The task is to determine at which share of Sb replaced by P the mean nearest-neighbour distance of GaSb (zinc blende) comes to 2.386 Å within 0.010 Å. Each run is a PBEsol calculation in ABINIT. The setting cannot be varied freely here, because results can be obtained at 0, 25, 50, 75 and 100 % and at no other values.

The first run, at 100 %, gives 2.357 Å. The value from the first run, made at an extreme setting, is too low. Because no setting lies further out on that side, the search must turn toward the others, and the next run, with 50 %, gives 2.460 Å. The straight line through the two latest runs meets the target at about 86 %. Taking the nearest available setting, 75 %, we find 2.412 Å. Both neighbouring settings, 75 % and 100 %, miss the target of 2.386 Å, one from each side, and neither comes within the tolerance. We therefore take the closer, 75 %, with 2.412 Å. A linear estimate between the two results suggests that the target would be met at about 87 %, a setting not among those available.

The runs discussed so far are gathered here, listed in the order in which they were performed.

```
share replaced (%)  mean nearest-neighbour distance (Å)
100                                               2.357
50                                                2.460
75                                                2.412
```